We search 8 crystals of space group Pm-3m that contain chlorine for one with a band gap of 6.400 eV to within 0.200 eV, computing each candidate in turn with PBE0@PBE in GPAW 26.7.0. Prior relaxation of the structures used PBEsol. The table lists each candidate with its known mean atomic mass.

```
candidate  mean atomic mass (u)
Li4BrCl3                   26.8
Rb3KCl4                    54.7
RbK3Cl4                    43.1
RbAg3Cl4                   68.9
K4ICl3                     48.7
Rb3AgCl4                   63.3
Ca3AsCl3                   43.1
Li4Br3Cl                   37.9
```

For crystals of space group Pm-3m that contain chlorine, a smaller band gap has mostly been found together with a higher mean atomic mass, and the selection relies on this.

We start with RbAg3Cl4, which gives 3.338 eV. The result falls short of the target. We turn to K4ICl3, whose mean atomic mass is lower at 48.7 u, and obtain 6.499 eV. With the target of 6.400 eV met, this crystal is the one sought, found after two runs.